Selecting one of the crystals of space group P3m1 by its band gap

This memo covers a search through 12 crystals of space group P3m1 for a band gap of 0.84 eV, with a tolerance of 0.03 eV. I run PBEsol calculations in ABINIT on one candidate at a time. Before these calculations, all structures had been relaxed with PBE+D3(BJ).

The table below gives the known mean atomic mass of each candidate.

```json
[
  {"candidate": "W2SeS3", "mean atomic mass (u)": 90.47},
  {"candidate": "NbWTe2Se2", "mean atomic mass (u)": 114.98},
  {"candidate": "TaW2MoSe8", "mean atomic mass (u)": 106.36},
  {"candidate": "TaIN", "mean atomic mass (u)": 107.29},
  {"candidate": "AlGaB2N4", "mean atomic mass (u)": 21.79},
  {"candidate": "NbPtTe2Se2", "mean atomic mass (u)": 116.85},
  {"candidate": "W2Se3S", "mean atomic mass (u)": 106.11},
  {"candidate": "Al4Te2SeS", "mean atomic mass (u)": 59.27},
  {"candidate": "Mo2TeSe2S", "mean atomic mass (u)": 84.92},
  {"candidate": "Ga3InS4", "mean atomic mass (u)": 56.53},
  {"candidate": "HfSnSe2S2", "mean atomic mass (u)": 86.54},
  {"candidate": "GaIn3TeSe3", "mean atomic mass (u)": 97.34}
]
```

Earlier results for crystals of space group P3m1 show that those with a higher mean atomic mass mostly have a smaller band gap. This relation guides the choice among the candidates.

For Mo2TeSe2S, the first candidate, I get 0.43 eV. The value lies below the target, which points to a lower mean atomic mass. The next candidate is Ga3InS4, with 56.53 u, and it yields 1.12 eV. The straight line through the last two results meets the target near a mean atomic mass of 68.05 u, so I ran Al4Te2SeS, whose mean atomic mass of 59.27 u is the closest left. It gives 0.82 eV. That matches the target of 0.84 eV, and the search ends after three runs.